Target: an effective electron mass of 0.485 mₑ ± 0.070 mₑ, sought among 13 crystals that contain yttrium. Each candidate is a separate r2SCAN calculation in VASP. Structures were taken as relaxed with PBE prior to the calculations reported here. Previous calculations supply the minimum direct gap of each candidate, shown in the table that follows.

| candidate | structure | minimum direct gap (eV) |
|---|---|---|
| YGaO3 | P3m1 | 1.7 |
| LuYO3 | P3m1 | 4.9 |
| YSc2In2N5 | Imm2 | 1.4 |
| LaYBr3Cl3 | P-6 | 3.9 |
| LuYAl2O6 | I-42m | 4.4 |
| YInN2 | R-3m | 2.2 |
| YNbO4 | P2_1 | 3.5 |
| Y2GaInO6 | P-6m2 | 3.0 |
| Y2ScInN4 | R-3m | 1.9 |
| YGaBN3 | P3m1 | 1.5 |
| YGaO3 | R-3c | 4.5 |
| Y3Al3In2N8 | Cm | 1.9 |
| LaY2ScO6 | R3 | 5.0 |

Earlier results for crystals that contain yttrium show that those with a larger minimum direct gap mostly have a larger effective electron mass, and this guided the choice of candidates.

The search begins with LuYAl2O6, whose effective electron mass comes out at 0.718 mₑ.

Too high. Moving to a smaller minimum direct gap, the search takes LaYBr3Cl3, at 3.9 eV, which returns 2.536 mₑ.

The rule of thumb fails for LaYBr3Cl3: its result is further from the target than before. Minimum direct gap therefore cannot be the only factor, and the search continues. With the result too high, the next choice is YSc2In2N5, which has a smaller minimum direct gap (1.4 eV). The calculation gives 0.318 mₑ.

Taking the last two results as points on a straight line places the target at a minimum direct gap near 1.6 eV. With 1.7 eV, YGaO3 (P3m1) is the nearest remaining candidate. It gives 0.301 mₑ.

The result for YGaO3 (P3m1) moved away from the target, against the rule of thumb, so minimum direct gap does not decide the matter on its own. The search continues. As the result falls short of the target, the next candidate has a larger minimum direct gap. Y2ScInN4 (1.9 eV) yields 0.431 mₑ.

That matches 0.485 mₑ closely enough, so the search stops after five runs.